# Which biaxial strain in the (001) plane brings the maximum zone-centre phonon frequency without LO shift of TiGeO4 (F-43m) to a set value?

We look for the biaxial strain in the (001) plane that brings the maximum zone-centre phonon frequency without LO shift of TiGeO4 (F-43m) to 1025.02 cm⁻¹, with a tolerance of 2.00 cm⁻¹. Each run uses PBE in VASP. You can run the calculation only at -4.5, -3, -1.5 and 0 %.

You start at 0 % and obtain 994.03 cm⁻¹. Since the first run sits at an end of the available range and falls short of the target, the search continues on the one side that is left. The next run uses -1.5 % and gives 1004.86 cm⁻¹.

From a linear estimate, the target lies at about -4.3 %. You run the nearest setting, -4.5 %, which gives 1025.27 cm⁻¹. At -4.5 % the result, 1025.27 cm⁻¹, lies within the tolerance. This takes three runs in total.